### Finding a specified formation energy among crystals that contain sulfur

Aim of this experiment: find, among 15 crystals that contain sulfur, one with a formation energy of −0.61 eV/atom (tolerance 0.04 eV/atom). Method: r2SCAN+D4 in the unnamed code, one candidate after the other. Each candidate is listed below with its mean atomic mass, which is known in advance.

```
candidate	mean atomic mass (u)
LiGaS2 (I-42d)	35
Cu8SeSO2 (F-43m)	54
Be4S3O (P-43m)	19
Zn8TeSe3S4 (Pm)	63
Ga2In2Se3S (P3m1)	80
Al4TeSe2S (P3m1)	53
In4TeSe2S (Pm)	97
In6Te2SeS3 (Cm)	93
GaAuS2 (I-42d)	83
Ga4CdBi4S (R3m)	126
Cd2SeS (I-42d)	84
Zn2GaAgS4 (I-42m)	55
Sb4Te3S3 (C2/m)	97
GaInSeS (P-6m2)	74
Au2SO4 (Fddd)	70
```

Previous results for crystals that contain sulfur suggest a rule we can use here: a higher mean atomic mass mostly comes with a higher formation energy. We pick candidates accordingly.

The first calculation, for Be4S3O, gives −1.54 eV/atom.

The result is below the target. We therefore choose a candidate with a higher mean atomic mass, namely Cd2SeS (84 u), and obtain −0.80 eV/atom.

That is too low, so a crystal with a higher mean atomic mass is next: In4TeSe2S, with a mean atomic mass of 97 u. It gives −0.62 eV/atom.

This value matches the target of −0.61 eV/atom, so the crystal is the one sought, and we stop here.